Calculations with BEEF-vdW in VASP 6.6.1 were used to find, among 11 crystals that contain yttrium, one whose formation energy is -3.3085 eV/atom, within 0.0600 eV/atom. One candidate was calculated at a time.

For each candidate the mean nearest-neighbour distance was known beforehand from earlier calculations, as shown in the following table.

| candidate | mean nearest-neighbour distance (Å) |
|---|---|
| Y2TaN3O (Immm) | 2.074 |
| Y3AlO (Pm-3m) | 2.564 |
| Y2Si2Se7 (C2/m) | 2.391 |
| Y3ScO (Pm-3m) | 2.642 |
| YAgO2 (P6_3/mmc) | 2.151 |
| Y2Sc2O (P4/mmm) | 2.530 |
| YAl4Ni3 (Im-3m) | 2.715 |
| LaYSi2O7 (C2) | 1.768 |
| Y3GaO (Pm-3m) | 2.553 |
| YAu2 (I4/mmm) | 3.026 |
| Y2CuAgO4 (P-6m2) | 2.058 |

Earlier results for crystals that contain yttrium show that those with a larger mean nearest-neighbour distance mostly have a higher formation energy, and this was used to guide the choice of candidates.

The first calculation was done for Y2TaN3O and gave a formation energy of -1.7086 eV/atom.

Too high a result was obtained, and the next candidate, LaYSi2O7, was picked for its smaller mean nearest-neighbour distance of 1.768 Å. Its result is -3.2917 eV/atom.

This agrees with the target of -3.3085 eV/atom within the tolerance, and the search was concluded with this crystal. In total, two runs were made.